Task: among 10 crystals with the wurtzite structure, find one with a formation energy of -1.6264 eV/atom, within 0.0700 eV/atom. Each candidate is calculated in turn with vdW-DF-C09 in SIESTA.

Earlier calculations provide the mean nearest-neighbour distance. The table shows it for each candidate.

| candidate | mean nearest-neighbour distance (Å) |
|---|---|
| GeS | 2.55 |
| GaSb | 2.67 |
| CdSe | 2.63 |
| CuO | 1.90 |
| ZnO | 1.97 |
| BN | 1.57 |
| BiSe | 2.91 |
| AlN | 1.90 |
| SiC | 1.90 |
| InSb | 2.84 |

Earlier results for crystals with the wurtzite structure show that a larger mean nearest-neighbour distance mostly goes with a higher formation energy. We use this to choose.

We begin with CuO and get -0.5340 eV/atom. The value is too high. A smaller mean nearest-neighbour distance should help, so we try BN (1.57 Å). It gives -1.6577 eV/atom. This crystal matches the target. The search ends.